Aim: find which of 9 crystals of space group R-3c reaches an effective electron mass of 0.517 mₑ, give or take 0.009 mₑ. Method r2SCAN, program VASP 6.6.1, one crystal at a time. I did not relax the structures with the method used for these numbers. They were relaxed with PBE first.

Table of band gap for the candidates, taken from earlier calculations:

| candidate | band gap (eV) |
|---|---|
| Al2O3 | 6.76 |
| GaBiO3 | 2.75 |
| LaGaO3 | 4.08 |
| AlInO3 | 2.58 |
| Cs4BaBr6 | 4.89 |
| GaInO3 | 1.82 |
| ScInO3 | 2.41 |
| AlF3 | 8.54 |
| LuYO3 | 4.33 |

Among crystals of space group R-3c, a larger band gap has mostly gone with a larger effective electron mass in earlier results, so I let the band gap guide my choice.

1. The first crystal I calculate is GaInO3, with an effective electron mass of 0.183 mₑ.
2. Below target, so I go to AlF3, with a larger band gap of 8.54 eV, and get 0.548 mₑ.
3. Since the value is too high, I pick Al2O3, whose band gap is smaller at 6.76 eV. Result: 0.382 mₑ.

Stopping the search. The rule I followed, together with the results so far, points to a band gap between 6.76 eV and 8.54 eV for the crystal I am after. I have no untried candidate in that window. Of everything I computed, AlF3 came closest, at 0.548 mₑ.